One of 14 crystals of the Cu3Au type is wanted whose linear thermal expansion coefficient at 300 K is 6.6 ×10⁻⁶/K within 0.4 ×10⁻⁶/K. The linear thermal expansion coefficient at 300 K comes from PBEsol runs in VASP, one crystal per run. Table: bulk modulus of each candidate, from earlier calculations.

| candidate | bulk modulus (GPa) |
|---|---|
| LaPd3 | 131.2 |
| ScPd3 | 168.6 |
| YPt3 | 196.4 |
| Sr3Ca | 13.5 |
| ZrHg3 | 102.5 |
| Al3Rh | 147.6 |
| ScPt3 | 228.9 |
| PtIr3 | 363.7 |
| TaRh3 | 294.4 |
| YPd3 | 146.5 |
| Au3Pt | 199.1 |
| TiIr3 | 328.1 |
| Ag3Ir | 164.9 |
| TaIr3 | 358.9 |

Among crystals of the Cu3Au type, a higher bulk modulus has mostly gone with a smaller linear thermal expansion coefficient at 300 K in earlier results, and the search uses this.

1. We start with TaIr3 and obtain 5.8 ×10⁻⁶/K.
2. Since that is too low, TaRh3, with a lower bulk modulus of 294.4 GPa, is next. Result: 7.1 ×10⁻⁶/K.
3. From the last two results, a linear estimate puts the target near a bulk modulus of 319.2 GPa. The next candidate is therefore TiIr3, with 328.1 GPa. It gives 6.5 ×10⁻⁶/K.

This crystal is the one sought, and the search ends here.